## Crystals that contain indium screened for a target transverse speed of sound

There are 12 crystals that contain indium to choose from. We look for one with a transverse speed of sound of 3.1 km/s, within 0.1 km/s. The transverse speed of sound is calculated with PBEsol in the unnamed code, one candidate at a time.

We start from known values. The table shows the mean nearest-neighbour distance of each candidate, taken from earlier calculations.

```
candidate              mean nearest-neighbour distance (Å)
AlGa3In2As6 (C222)                                    2.49
AlGa3In2N6 (P31m)                                     1.95
InNiSn (I4/mmm)                                       2.69
InAgAu (half-Heusler)                                 2.76
In3Ru2Pb (Fmmm)                                       2.75
GaIn2N3 (P3m1)                                        2.05
In2TeS2 (I4_1md)                                      2.52
In2SeS (P4/nmm)                                       2.78
AlIn4As5 (R3m)                                        2.58
In2SbP (P3m1)                                         2.62
GaIn2SbAs2 (I-4m2)                                    2.60
In3CoNi2 (Cmmm)                                       2.57
```

Among crystals that contain indium, a larger mean nearest-neighbour distance mostly goes with a lower transverse speed of sound. This is known from earlier results. It guides the choice of candidates.

1. The first calculation is for In2SbP. It gives 2.1 km/s.
2. Too low. We move to a smaller mean nearest-neighbour distance and choose AlGa3In2As6 (2.49 Å). The result is 2.6 km/s.
3. This is too low. So we pick a crystal with a smaller mean nearest-neighbour distance: GaIn2N3, with 2.05 Å. It gives 3.1 km/s.

The tolerance is met. We have found the crystal we were looking for.